We want the biaxial strain in the (001) plane at which Ga2O3 (C2/m) has a minimum direct gap of 4.20 eV, to within 0.03 eV, and we find it with HSE06@PBE calculations in GPAW. The atomic positions and cell shapes come from an earlier relaxation with PBEsol. The possible settings are -2.4, -1.2, 0, +1.2 and +2.4 %. Runs at other values are not an option.

The first run, at 0 %, gives 4.02 eV. That is too low, and a single run does not show which way to go, so the next run is at -2.4 %. It gives 4.30 eV. The linear estimate from the last two runs is about -1.5 %. The nearest setting to that is -1.2 %, and the run there gives 4.18 eV. With this result inside the tolerance, the search is complete after three runs.